At which biaxial strain in the (10-10) plane does Si3N4 (P6_3/m) have a minimum direct gap of 4.30 eV? A deviation of up to 0.01 eV is accepted. The search uses PBE+D3(BJ) calculations run in SIESTA. Before these calculations, all structures were relaxed with PBEsol. Runs are possible only at the following settings: -0.5, 0, +0.5 and +1 %.

A first run at 0 % gives 4.37 eV.

This value is too high. One run does not show which way to go. A second run is therefore made at +0.5 %. It gives 4.30 eV. This lies within the tolerance. The search ends after two runs.